# Finding the pressure that gives LaH2 (fluorite) the right mean nearest-neighbour distance

This search looks for the pressure that brings the mean nearest-neighbour distance of LaH2 (fluorite) to 2.417 Å, to within 0.005 Å, using PET-OMat-S in UPET 0.3.1. Runs are available at 0, 2.5, 5 and 10 GPa and at no other settings.

To begin with, a run at 0 GPa gives 2.448 Å. It is known that pressure usually brings the atoms closer together. Since the value found so far is too high, the search shifts accordingly to 5 GPa, where the result is 2.388 Å. A linear estimate from the last two runs points to roughly 2.6 GPa, so the next run uses the nearest available setting, 2.5 GPa, and yields 2.417 Å. This is within the tolerance of the target value, so no further runs are needed.

Here is the full set of runs, in the order in which they were performed.

```
pressure (GPa)  mean nearest-neighbour distance (Å)
0                                             2.448
5                                             2.388
2.5                                           2.417
```